Searching over the shear strain between [110] and [001] for a wanted mean nearest-neighbour distance in AlSb (zinc blende)

The question is at what shear strain between [110] and [001] the mean nearest-neighbour distance of AlSb (zinc blende) equals 2.651 Å, give or take 0.001 Å. Each run is an LDA calculation in VASP 6.6.1. Calculations can be done at 0, +0.75, +1.5 and +2.25 % and at no other setting.

At 0 %, the result is 2.654 Å.

Too high on the first run, at the edge of the range. Only one direction is left to search. With +0.75 %, the result is 2.651 Å.

This meets the target, and we stop.